# Tuning the transverse strain of Ta3NbP4 (Pm) through the strain along [100] under uniaxial stress

For Ta3NbP4 (Pm), the strain along [100] under uniaxial stress is varied until the transverse strain reaches 0.36 % within 0.07 %. Each run is a PBEsol calculation in SIESTA 5.4.2. At present, the runs are limited to -2.4, -1.2, +1.2 and +2.4 %.

The first run, at +1.2 %, gives -0.35 %. So far the result is too low, and a crystal that is stretched in one direction usually shrinks across it. This points to -2.4 % as the next setting. It gives 0.65 %. By a linear estimate from the last two runs, the target lies at about -1.4 %. Running at -1.2 %, the nearest available setting, gives 0.33 %. That result is close enough to 0.36 %, and the search stops after three runs.